# Screening crystals of two elements for a target transverse speed of sound

The search covers 15 crystals of two elements and looks for a transverse speed of sound of 1.6 km/s within 0.1 km/s. Each candidate is calculated in turn with PBE in VASP 6.6.1.

Each candidate's volume per atom, as obtained in earlier calculations, is given here.

\begin{tabular}{lrr}
\hline
candidate & structure & volume per atom (Å³) \\
\hline
HfW & Cmmm & 18.4 \\
TlCl & rock salt & 34.7 \\
InI & CsCl type & 38.1 \\
CaTl & CsCl type & 29.8 \\
InN & rock salt & 13.0 \\
HfS & WC type & 17.2 \\
CoSi & P2\_13 & 10.9 \\
InS & Pnnm & 26.1 \\
CdS & rock salt & 20.8 \\
AlAs & rock salt & 18.7 \\
NiF2 & rutile & 11.5 \\
CoSi2 & fluorite & 12.8 \\
HgO & P3\_121 & 18.5 \\
TcN & Pm-3m & 10.9 \\
BaSe & rock salt & 37.3 \\
\hline
\end{tabular}

For crystals of two elements, the transverse speed of sound is mostly lower where the volume per atom is larger, according to earlier results. The next candidate is chosen on this basis. The first candidate is AlAs, with a transverse speed of sound of 2.7 km/s. The result lies above the target, so the search moves to a larger volume per atom. InS, at 26.1 Å³, gives 1.8 km/s. From a straight line through the last two runs, the target lies near a volume per atom of 27.7 Å³. CaTl (29.8 Å³) is nearest among the rest and gives 1.6 km/s. With this crystal the target 1.6 km/s is met, and the search ends after three runs.